Using PET-OMat-S+D3(BJ) in UPET, we searched for the strain along [0001] under uniaxial stress that brings the volume per atom of Li2NbAsO6 (R3) to 10.58 Å³, with a tolerance of 0.02 Å³. Our runs are restricted to -1.5, 0, +1.5 and +3 %, which means any answer must come from among these points.

The search opened with a run at 0 %, which gave 10.31 Å³. The value obtained so far was too low, and since stretching a crystal usually gives it more volume, the search moved to +1.5 %, which gave 10.44 Å³. From a linear estimate based on the last two runs we expected the target at about +3.1 %, so we ran at +3 %, the closest setting available, and obtained 10.58 Å³. Since this is within the tolerance, the search was complete.